I wanted the strain along [1-100] under uniaxial stress at which ZnSnO3 (R3c) has a band gap of 1.80 eV, to within 0.01 eV. To find it, I ran r2SCAN in the unnamed code. The only settings available for runs are 0, +1.5, +3 and +4.5 %.

I started at 0 %, which gives 2.00 eV. Since the starting setting was already an extreme one and the result was too high, I could only move in one direction. The next run, with +1.5 %, gives 1.94 eV. Drawing a straight line through the last two results puts the target near +5.0 %. So next is +4.5 %, giving 1.80 eV. This meets the target of 1.80 eV within the tolerance, and I stopped after three runs.